Finding the biaxial strain in the (0001) plane that gives LaPt5 (P6/mmm) a chosen mean nearest-neighbour distance

The question is which biaxial strain in the (0001) plane brings the mean nearest-neighbour distance of LaPt5 (P6/mmm) to 2.772 Å, within 0.002 Å. Runs with SevenNet-l3i5 in SevenNet 0.13.0 are used to find it. Runs could be carried out at -3, -1.5, 0, +1.5 and +3 % and at no other setting.

The search begins at 0 %, which gives 2.793 Å. The last result was too high. The correction follows from the fact that stretching a crystal usually moves its atoms apart. The next run was made at -3 %. This gave 2.748 Å. The last two runs suggest, by a linear estimate, a setting of about -1.4 %. The closest available one is -1.5 %. It gives 2.773 Å. The target was 2.772 Å, and this result lies within the tolerance. The search therefore ends.